### Biaxial strain in the (110) plane needed for a chosen density in Mg2AgPd (P4/mmm)

Which biaxial strain in the (110) plane brings the density of Mg2AgPd (P4/mmm) to 6.028 g/cm³? We accept results within 0.010 g/cm³. Each run is done with VASP 6.6.1 at the PBE level. The list of possible settings is fixed: 0, +1.2, +2.4 and +3.6 %. Runs at other settings are not possible.

The first run, at 0 %, gives 6.286 g/cm³.

The search stands at a value that is too high. It is known that stretching a crystal usually lowers its density. Following that, the next setting is +1.2 %. It gives 6.199 g/cm³.

A linear estimate from the last two points puts the target near +3.6 %. We run +3.6 %, the closest setting. It gives 6.034 g/cm³.

The result falls within the tolerance. The search is done, with three runs in total.